# Searching crystals that contain magnesium for a target minimum direct gap

This search goes through 14 crystals that contain magnesium looking for a minimum direct gap of 1.22 eV, within 0.10 eV. We run PBEsol in SIESTA on one candidate at a time. All geometries come from an earlier relaxation with PBE.

The table gives the known mean atomic mass of each candidate.

\begin{tabular}{lrr}
\hline
candidate & structure & mean atomic mass (u) \\
\hline
MgHfSi2O7 & C2 & 34 \\
Mg5Zn2O7 & I4/mmm & 26 \\
MgSnP2 & I-42d & 51 \\
K2MgGeO4 & F-43m & 30 \\
BaCaMg2O4 & P4/mmm & 36 \\
MgBiSbSe4 & C2/m & 96 \\
MgZrAl2O6 & R32 & 27 \\
Mg2CdO3 & P-3m1 & 35 \\
Mg2CdO3 & Immm & 35 \\
MgCdSn2O6 & R3 & 47 \\
Mg2SiSnN4 & C2 & 31 \\
Mg2ZnGeO4 & Amm2 & 31 \\
MgZn4GeO6 & P3m1 & 38 \\
MgZn4Te4Se & Imm2 & 88 \\
\hline
\end{tabular}

For crystals that contain magnesium, past results suggest that a smaller minimum direct gap usually comes with a higher mean atomic mass. We pick candidates with that in mind.

Starting with MgZrAl2O6, we get a minimum direct gap of 3.66 eV. That is too high, so we moved to a crystal with a higher mean atomic mass: MgBiSbSe4, at 96 u. It gives 1.09 eV. Going by a linear estimate from the last two results, the target lies at a mean atomic mass of about 93 u. The best match left is MgZn4Te4Se at 88 u, giving 1.25 eV. That matches the target of 1.22 eV, so this crystal is our answer and the search is done.